## A target refractive index among crystals that contain sodium

The aim is a refractive index of 1.815, within 0.030, among 13 crystals that contain sodium. Each candidate gets its own PBE calculation in VASP. Known band gaps of the candidates, taken from earlier calculations:

```
candidate             band gap (eV)
NaCNO (R3m)                     4.4
NaF (rock salt)                 6.1
RbNaTa2O6 (P4/mmm)              2.1
KNaHI (P4mm)                    3.5
NaLi7O4 (P-43m)                 4.4
NaLi2C3N3O3 (Cm)                4.7
Na2S (antifluorite)             2.5
NaZr2BiO6 (C2/m)                3.3
NaLi2TiCuSe4 (P-42m)            1.6
Na4BrCl3 (Pm-3m)                4.7
Na2Sn2O3 (R-3m)                 1.5
CsNaSe (P4/nmm)                 2.0
Na2CO3 (C2/m)                   3.9
```

Within crystals that contain sodium, earlier results mostly pair a larger band gap with a lower refractive index. The selection follows this.

For Na2Sn2O3, the first candidate, the calculated refractive index is 2.313.

Above target, so the next pick is Na2CO3, whose band gap, 3.9 eV, is larger. Result: 1.525.

The linear estimate from the last two results is a band gap of about 3.0 eV. Of the crystals left, NaZr2BiO6, at 3.3 eV, is nearest, and it gives 2.030.

The two most recent results, joined by a straight line, point to a band gap of roughly 3.6 eV. KNaHI, with 3.5 eV, is the nearest remaining candidate, and its calculation gave 1.675.

The search ends here with no match after four runs. Going by the results so far and the rule that guided the search, the wanted crystal should have a band gap between 3.3 eV and 3.5 eV, but none of the untried candidates falls in that range. The closest result was for KNaHI, at 1.675.